Calculations with GFN1-xTB in tblite 0.8.0 are used to find the biaxial strain in the (10-10) plane that brings the density of NaMo6Se8 (R-3) to 6.734 g/cm³, within 0.010 g/cm³. Calculations can be done at 0, +1, +2 and +3 % and at no other setting.

The first value, obtained at +2 %, is 6.596 g/cm³.

It is known that stretching a crystal usually lowers its density. With the current value too low, the search continues at 0 %, which yields 6.734 g/cm³. This agrees with 6.734 g/cm³ to within the tolerance, and the search is complete.